This exercise looks for a maximum gap near the Fermi level of 0.337 eV, within 0.040 eV, among 9 tin-doped crystals that contain sulfur. Candidates are run one after the other with PBEsol in GPAW. The table below lists the distance to the site's neighbours of each candidate from earlier calculations.

```
candidate,crystal structure,defect,mean distance to neighbours (Å)
AlGaIn2S6,R3,"Sn-doped, cell of 30 atoms",2.686
LiAlS2,P3m1,"Sn-doped, cell of 36 atoms",2.614
Tl3AsS3,R3m,"Sn-doped, +1.6% biaxial strain in the (0001) plane, cell of 28 atoms",2.457
MnZnS2,P3m1,"Sn-doped, cell of 36 atoms",2.694
AlS,–,"Sn-doped, sheet, cell of 36 atoms",2.550
Na3AsS4,I-43m,"Sn-doped, cell of 32 atoms",2.395
MgIn2S4,I4_1/amd,"Sn-doped, cell of 28 atoms",2.670
Ga2TeS2,I4_1md,"Sn-doped, cell of 30 atoms",2.678
TaCu3Se3S,R3m,"Sn-doped, cell of 32 atoms",2.542
```

Earlier results for tin-doped crystals that contain sulfur suggest a rule. Those with a larger distance to the site's neighbours mostly show a smaller maximum gap near the Fermi level, and this steers the choice.

The first candidate is Sn-doped AlS. Its maximum gap near the Fermi level comes out as 1.877 eV.

The result exceeds the target. We pick a crystal with a larger distance to the site's neighbours, Sn-doped AlGaIn2S6 at 2.686 Å, and obtain 0.650 eV.

The value is too high. Sn-doped MnZnS2, with a larger distance to the site's neighbours of 2.694 Å, comes next and gives 0.316 eV.

The target is met by Sn-doped MnZnS2, with 0.316 eV. This took three runs.